The biaxial strain in the (0001) plane required for the minimum optical phonon frequency of YSi2 (P6/mmm) to reach 147 cm⁻¹, within a tolerance of 1 cm⁻¹, is located by a series of LDA runs in CP2K. No settings other than 0, +1, +2 and +3 % were available for the calculations.

The search is started at 0 %, where 125 cm⁻¹ is obtained.

The value from the first run at an extreme setting was found to be too low, which left settings on one side only. +2 % was taken next and gave 143 cm⁻¹.

The previous step brought the value closer to the target without reaching it. Continuing to +3 % gives 149 cm⁻¹.

No setting meets the tolerance. The neighbouring settings +2 % and +3 % give results either side of the target of 147 cm⁻¹, but neither lies close enough. The nearer is +3 %, with 149 cm⁻¹, and a straight line between the two results reaches 147 cm⁻¹ at about +2.7 %.

The runs are summarized below in chronological order.

```
strain (%)  min. optical phonon at Γ (cm⁻¹)
0                                       125
2                                       143
3                                       149
```